We look for the biaxial strain in the (001) plane that brings the strain normal to the plane of WSiGe2O8 (Immm) to -0.40 %, with a tolerance of 0.08 %. Each run uses LDA in SIESTA 5.4.2. You can run the calculation only at -2.4, -1.2, +1.2 and +2.4 %.

At -1.2 %, the first calculation yields 0.41 %.

So far the result is too high. We know that a crystal that is stretched in a plane usually gets thinner across it. This tells us which side to search, and the next run uses +1.2 %, which gives -0.38 %.

This lies within the tolerance, so the search stops.